### Searching crystals that contain tellurium for a given c-axis lattice thermal conductivity at 300 K

The question here is which of 13 crystals that contain tellurium has a c-axis lattice thermal conductivity at 300 K of 8.0 W/(m K), within 0.4 W/(m K). We calculate the c-axis lattice thermal conductivity at 300 K one candidate at a time with PET-MAD-S 1.6 in UPET 0.3.1. From earlier calculations, we already know the transverse speed of sound of each candidate:

```
candidate    structure  transverse speed of sound (km/s)
MgZn4Te5         I-4m2                             2.029
Cd4Te2SeS         P3m1                             1.644
CuGeAsTe           R3m                             2.067
GeTe               R3m                             2.018
Zn3CdTe2Se2       P3m1                             1.958
Zn4Te2SeS         P3m1                             2.292
KLaTe2            R-3m                             1.850
Al2HgTe4           I-4                             1.790
MgZn3Te2Se2       P3m1                             2.105
CsLaTe2           R-3m                             1.703
Tl2CuAgTe4         I-4                             1.419
ZnTe          wurtzite                             2.069
Zn5Cd2Te7          R3m                             1.887
```

Among crystals that contain tellurium, earlier results show that a higher transverse speed of sound mostly comes with a higher c-axis lattice thermal conductivity at 300 K. This guides which candidate we try next. First up is GeTe, with a c-axis lattice thermal conductivity at 300 K of 2.8 W/(m K). As the result falls short of the target, MgZn3Te2Se2, with a higher transverse speed of sound of 2.105 km/s, is calculated next and gives 7.3 W/(m K). This is below the target. The next crystal is Zn4Te2SeS, whose transverse speed of sound of 2.292 km/s is higher. It gives 8.1 W/(m K). This is the one, so we stop the search here.